At which strain along [001] under uniaxial stress does the mean nearest-neighbour distance of ReWO6 (P4/mmm) come to 1.8814 Å, within 0.0007 Å? Calculations with PET-OMAD-S, carried out in UPET 0.3.1, are used to answer this. A run may be performed at each of the settings 0, +1, +2 and +3 %, but at no other setting.

Starting at 0 %, the calculation gives 1.8754 Å. The current value is too low. It is known that stretching a crystal usually moves its atoms apart, so the search continues with +2 %, which yields 1.8858 Å. Taking the last two runs and assuming a straight line, the target is expected near +1.2 %. The nearest possible setting is +1 %, and it gives 1.8816 Å. The target is thus met within the tolerance, and the search concludes after three runs.